## Searching among crystals of space group P3m1 for a chosen maximum zone-centre phonon frequency without LO shift

The question is which of 13 crystals of space group P3m1 has a maximum zone-centre phonon frequency without LO shift within 20.0 cm⁻¹ of 382.6 cm⁻¹. Calculations with PET-MAD-S 1.6 in UPET are made for one candidate after another.

The table below gives the known mean atomic mass for every candidate.

```
candidate,mean atomic mass (u)
LiInSe2,70
Zr3Ge4Sn,85
YGa2B3N6,29
Na3Li3Sb2,42
BeGeAs2,58
NbSi2Ge2C,51
Al2PN,25
Zr2TaSi3C6,43
Al2GaAs3,58
CsRbHfF6,57
HfSi5Ge3C3,48
Na3BiSbCl9,51
B3SbAsP,43
```

Within crystals of space group P3m1, earlier results show a trend. Those whose mean atomic mass is higher mostly have a maximum zone-centre phonon frequency without LO shift that is lower. This trend guides which candidate is taken next. The first candidate, B3SbAsP, gives 743.9 cm⁻¹. Since the result lies above the target, a crystal with a higher mean atomic mass is taken next: LiInSe2, at 70 u, which gives 387.6 cm⁻¹. This crystal is therefore the one that was sought.